# Candidates from crystals that contain titanium with a target density

Which of 8 crystals that contain titanium has a density of 10.579 g/cm³, within 0.200 g/cm³? The density is calculated for one candidate at a time with MACE-MPA-0 in MACE.

For all candidates, the mean atomic mass is known beforehand:

| candidate | structure | mean atomic mass (u) |
|---|---|---|
| TiCo3Ru3Mo | P4mm | 78 |
| TiAlCoCu | Pmmm | 49 |
| TiNiPd2Si4 | Pm | 54 |
| TiBeCo2 | Heusler | 44 |
| Hf3TiN4 | R-3m | 80 |
| TiGaFeCo | F-43m | 58 |
| TiTa2C3 | Immm | 74 |
| BaMgZrTiO6 | F-43m | 40 |

Earlier results for crystals that contain titanium show that those with a higher mean atomic mass mostly have a higher density. This guides the choice. The search starts with TiAlCoCu, which gives 6.300 g/cm³. The value is below the target, so TiCo3Ru3Mo comes next. Its mean atomic mass, 78 u, is higher, and its result is 9.897 g/cm³. From the last two points, a linear estimate points to a mean atomic mass of roughly 83 u. Hf3TiN4, with 80 u, is the nearest candidate left. Its result is 11.876 g/cm³. After three runs, no match was found. The results so far and the rule that guided the search place the wanted mean atomic mass between 78 u and 80 u, and no untried candidate falls in that range. The closest result was that of TiCo3Ru3Mo, at 9.897 g/cm³.